For LaAuO2 (Pnnm), we ask which biaxial strain in the (010) plane gives a band gap of 2.450 eV, with a tolerance of 0.005 eV, and answer it with optB88-vdW runs in SIESTA. Runs can be performed at 0, +0.5, +1 and +1.5 %, but not at any intermediate setting.

Our first run is at 0 % and gives 2.383 eV.

Our first choice was an extreme setting, and its result was too low. All remaining candidates therefore lie on one side, and +0.5 % comes next, with a result of 2.417 eV.

A linear estimate from the last two results points to about +0.99 %, so we run at +1 % and obtain 2.453 eV.

This lies within the tolerance, which completes the search.